### Li2O (antifluorite): matching a target density through the biaxial strain in the (110) plane

For Li2O (antifluorite), we looked for the biaxial strain in the (110) plane at which the density was 1.87 g/cm³, give or take 0.01 g/cm³. We ran WC in GPAW 26.7.0 at one setting after another. We could only run calculations at 0, +1.2, +2.4 and +3.6 %, so we limited the search to these settings.

At 0 %, the first calculation gave 1.98 g/cm³. We were too high at this stage. Since stretching a crystal usually lowers its density, we moved to +2.4 %, on the side that should correct this. That run gave 1.91 g/cm³. A straight line through the last two runs reached the target at about +3.8 %. The nearest setting available was +3.6 %, which gave 1.87 g/cm³. That was close enough, and the search ended here.